We're looking through 13 crystals that contain indium for a longitudinal speed of sound of 5.524 km/s, with a tolerance of 0.200 km/s. The longitudinal speed of sound of each candidate is calculated with PET-OMat-S in UPET 0.3.1 as we go. We can write down the volume per atom for each candidate, since earlier calculations already give it:

```
candidate     structure  volume per atom (Å³)
InNi3Bi           P-6m2                  16.7
GaIn5N6           P-6m2                  14.8
In2CuAgSe2S2         C2                  25.2
Al2GaIn3As6          Pm                  26.5
In2Au2SnSb          R3m                  25.9
AlGa3InSb4As         Cm                  29.8
GaInO3         P6_3/mmc                  12.0
YSc2In3N6            Cm                  12.8
Ga4In4Sb5As3       Pmm2                  30.7
In2CuAuSn6           C2                  25.3
YSc2InN4          I-4m2                  12.8
In4Sb2PN           Pmm2                  27.8
Al5InAs5P            Cm                  23.9
```

We can lean on earlier results here. For crystals that contain indium, a larger volume per atom mostly comes with a lower longitudinal speed of sound.

Starting with AlGa3InSb4As, we get a longitudinal speed of sound of 3.967 km/s. The result lies below the target. The next candidate therefore has a smaller volume per atom, namely Al5InAs5P at 23.9 Å³, and gives 5.535 km/s. So the search is over, since this crystal is the one being looked for.